A target mean nearest-neighbour distance among crystals that contain silver

The target is a mean nearest-neighbour distance of 2.48 Å with a tolerance of 0.02 Å, among 8 crystals that contain silver. Calculations use r2SCAN in VASP 6.6.1, one candidate at a time.

Known values of mean atomic mass for all candidates:

| candidate | mean atomic mass (u) |
|---|---|
| Al2CoAg (P4/mmm) | 55 |
| YAgS2 (P3m1) | 65 |
| NiAg11Sn3Sb (Pm) | 108 |
| Ti2InAgO6 (I-42m) | 41 |
| Ti2Cr2CuAgS8 (Imm2) | 45 |
| La2ZnAgSb4 (P-4m2) | 117 |
| Ag4Au (Ccce) | 126 |
| InCuAgAu (F-43m) | 121 |

Earlier results for crystals that contain silver show that those with a higher mean atomic mass mostly have a larger mean nearest-neighbour distance. This guides the choice.

The search starts with NiAg11Sn3Sb, which yields 2.85 Å.

To bring the value down, the next choice has a lower mean atomic mass: YAgS2, with 65 u, giving 2.57 Å.

The last two results, joined by a straight line, point to a mean atomic mass of roughly 51 u. Among those left, Al2CoAg is closest at 55 u, and its result is 2.55 Å.

The last result is above the target, so Ti2Cr2CuAgS8 follows, whose mean atomic mass of 45 u is lower. It yields 2.36 Å.

No untried candidate has a mean atomic mass between 45 u and 55 u, which is where the results and the search rule place the wanted crystal. The search therefore stops here. Of all results, the one for Al2CoAg came closest, with 2.55 Å.